At which biaxial strain in the (11-20) plane does the volume per atom of GaInAs2 (P3m1) come to 25.3 Å³, within 0.1 Å³? I settle this with r2SCAN calculations in VASP. The set of settings I can compute is fixed to -0.75, 0, +0.75 and +1.5 %, and no other setting can be checked.

At +1.5 %, the first calculation yields 26.1 Å³. So far the value is too high. It is known that stretching a crystal usually gives it more volume. I therefore choose 0 % as the next setting and obtain 25.6 Å³. From a straight line through the last two results, I expect the target near −0.90 %. At −0.75 %, the nearest setting I can use, the result is 25.3 Å³. That meets the target of 25.3 Å³ within the tolerance, and the search ends after three runs.